Which of 10 crystals of space group P6_3mc that contain oxygen has a density of 6.2 g/cm³, within 0.1 g/cm³? The density is calculated for one candidate at a time, with PBEsol in the unnamed plane-wave code. Below, the mean atomic mass, already known for every candidate, is listed.

```
candidate  mean atomic mass (u)
CdHClO                    41.22
Mg2Ni3O8                  27.13
Zn2GeO3                   41.90
CaHgSO                    72.18
CdHBrO                    52.33
ZrTiO4                    33.85
CaInAsO                   61.45
Li6MnO4                   14.60
CuCNO                     26.39
Zn2CdO3                   48.53
```

A trend known from earlier results for crystals of space group P6_3mc that contain oxygen was used: a higher mean atomic mass mostly goes with a higher density. First, Zn2GeO3 is calculated, giving a density of 5.3 g/cm³. With the result too low, CdHBrO is taken next, as its mean atomic mass of 52.33 u is higher. It gives 5.4 g/cm³. The last value lies below the target. Moving to a higher mean atomic mass, CaInAsO (61.45 u) is calculated, and 4.9 g/cm³ is obtained. The result for CaInAsO has moved away from the target, against the rule of thumb, so the mean atomic mass is not all that counts. The search is continued. Since the value is too low, a candidate with a higher mean atomic mass is chosen. CaHgSO (72.18 u) gives 6.2 g/cm³. The target of 6.2 g/cm³ is matched within the tolerance by this crystal, and the search was closed after four runs.